# Finding the number of layers that gives WMoSe3S (Pmn2_1) a wanted minimum direct gap

At which number of layers does the minimum direct gap of WMoSe3S (Pmn2_1) reach 1.51 eV, within 0.04 eV? To answer this, calculations with PBE+D3(BJ) in VASP are run at several settings. For this question we are restricted to runs at 1, 2, 3 and 4 layers.

The first run, at 4 layers, gives 0.69 eV. An extreme setting was used for the first run, and the value it produced is too low. This leaves settings on one side only, and the natural next step is 2 layers. That run gives 1.22 eV. The previous step moved toward the target without reaching it. We therefore continue to 1 layer, where the result is 1.53 eV. That is within the tolerance around the target of 1.51 eV, which brings the search to an end.